**The biaxial strain in the (010) plane at which TiBr2F2 (Cmmm) reaches a given volume per atom**

For TiBr2F2 (Cmmm), which biaxial strain in the (010) plane gives a volume per atom of 24.85 Å³, within 0.07 Å³? Each run is an optB88-vdW calculation in SIESTA 5.4.2. The set of possible settings is fixed. It consists of -0.8, 0, +0.8 and +1.6 %.

A first calculation at 0 % yields 24.36 Å³. Because stretching a crystal usually gives it more volume and the current value is too low, the next setting to try is +0.8 %. This yields 24.72 Å³.

The value moved toward the target but did not reach it. A run further on, at +1.6 %, gives 25.05 Å³. No setting reaches 24.85 Å³ within the tolerance. The two neighbouring settings +0.8 % and +1.6 % give results on either side of it. Of these, +0.8 % is closer, with 24.72 Å³. Drawing a straight line between the results gives roughly +1.12 %.